At which biaxial strain in the (10-10) plane does the mean nearest-neighbour distance of KIn9Co2 (P6/mmm) come to 2.753 Å, within 0.003 Å? Runs with PBEsol in Quantum ESPRESSO 7.5 were made to find out. Only the settings -3, -1.5, 0, +1.5 and +3 % were available for the runs.

At -1.5 %, the first run gave 2.747 Å. The value so far was too low. Since stretching a crystal usually moves its atoms apart, the next run used +1.5 %, which gave 2.772 Å.

The target lay between the results at -1.5 % and +1.5 %, so the next run was made at 0 %, between the two. It gave 2.764 Å. The search stopped here with no setting inside the tolerance. The target, 2.753 Å, lay between the results of the adjacent settings -1.5 % and 0 %, and neither was within the tolerance. Of the two, -1.5 % was closer, with 2.747 Å. A straight line between the results met the target at about -1.0 %.